Below, the pressure is varied for Cu3AsSe4 (I-42m) until its density lies within 0.02 g/cm³ of 6.04 g/cm³. The calculations were done in Quantum ESPRESSO 7.5 with LDA. Keep in mind that runs exist for 0, 1.5, 3 and 6 GPa only.

The search begins with a run at 0 GPa. The result is 5.95 g/cm³.

We know that pressure raises the density. With the value too low, the next run uses 1.5 GPa and gives 6.05 g/cm³. The result lies within the tolerance, and no further runs are needed.